Using GPAW 26.7.0 with r2SCAN, density is calculated candidate by candidate to find which of 13 crystals that contain tellurium reaches 2.93 g/cm³ within 0.10 g/cm³.

Known values of mean atomic mass for all candidates are given in the following table.

| candidate | structure | mean atomic mass (u) |
|---|---|---|
| CdHg4Te4Se | I-4 | 150.41 |
| BiTe | zinc blende | 168.29 |
| Mg2Zn2TeS3 | Amm2 | 50.39 |
| CsAlTeS | Pmm2 | 79.89 |
| MgSnPbTe3 | P3m1 | 122.17 |
| Cu2HgSnTe4 | Fmm2 | 119.60 |
| KAlTeS | Pmm2 | 56.44 |
| Na2TeBr6 | Fm-3m | 72.56 |
| ZrAlAgTe4 | I-4 | 105.21 |
| Sc2TeO2 | I4/mmm | 49.90 |
| SrGeTeS6 | P-31c | 53.36 |
| SrLi3ScTe4 | P-43m | 73.76 |
| ZnSnTeSe | Pm | 97.67 |

The choice of candidates relies on a trend from earlier results for crystals that contain tellurium: a higher mean atomic mass mostly goes with a higher density.

1. We begin with CsAlTeS, obtaining 3.72 g/cm³.
2. A lower mean atomic mass is needed, and KAlTeS (56.44 u) is calculated next, returning 2.92 g/cm³.

With this, the crystal sought is found after two runs.